# Zn2HgTe3 (P1): setting band gap by strain along [001] under uniaxial stress

This search looks for the strain along [001] under uniaxial stress at which the band gap of Zn2HgTe3 (P1) comes to 0.36 eV, to within 0.01 eV. r2SCAN calculations, run in VASP. We can compute at -2.4, -1.2, 0, +1.2 and +2.4 %, and at no setting in between.

Starting at -1.2 %: 0.54 eV. The value is above target. To find the direction, a second run at -2.4 % gives 0.55 eV. The result moved away from the target, so 0 %, on the other side, is next: 0.50 eV. The last step helped but fell short. Going on to +1.2 % gives 0.42 eV. A straight line through the last two runs reaches the target near +2.1 %. Nearest available setting +2.4 % gives 0.36 eV. At +2.4 % the result, 0.36 eV, meets the target of 0.36 eV.